### A search of crystals of three elements for a given minimum direct gap

Which of 9 crystals of three elements has a minimum direct gap of 2.576 eV, within 0.080 eV? The minimum direct gap is calculated for one candidate at a time with PW91 in VASP.

The formation energy of each candidate is known from earlier calculations and is listed in the table below.

| candidate | structure | formation energy (eV/atom) |
|---|---|---|
| ZrTiO4 | P-4m2 | -3.21 |
| Al3In2Sb5 | R3m | -0.16 |
| KLiO | half-Heusler | -1.11 |
| HfTiO4 | P2_12_12 | -3.36 |
| ZrPtGe | half-Heusler | -1.02 |
| Al2AsP | Cm | -0.60 |
| ScInN2 | P4/mmm | -0.77 |
| BaTiO3 | P4mm | -3.21 |
| ScAlO3 | cubic perovskite | -2.96 |

Among crystals of three elements, a higher formation energy has mostly gone together with a smaller minimum direct gap in earlier results. The search uses this as a guide.

BaTiO3 is calculated first, and its minimum direct gap is 2.265 eV.

Since the value is too low, the next crystal should have a lower formation energy. The choice is HfTiO4, at -3.36 eV/atom, and it yields 2.570 eV.

The deviation is within the tolerance. The crystal sought has therefore been found after two runs.